## Tuning the Debye temperature of BaS (rock salt) by share of S replaced by Se

Goal: a Debye temperature of 210.42 K for BaS (rock salt), within 2.00 K, by choice of share of S replaced by Se. The runs are done with PBE in VASP. Only the settings 0, 25, 50, 75 and 100 % are available for runs.

The search begins at 50 %, with a result of 225.61 K. The result exceeds the target. A second run at 100 % is needed to see the trend, and it yields 207.25 K. The results at 50 % and 100 % lie on either side of the target. The run at 75 %, between them, yields 215.80 K. The target of 210.42 K falls between the results for 75 % and 100 %. These are neighbouring settings, and no setting between them is available. Neither result is close enough. The nearest is 100 %, with 207.25 K, and a straight line between the two results reaches the target at roughly 91 %.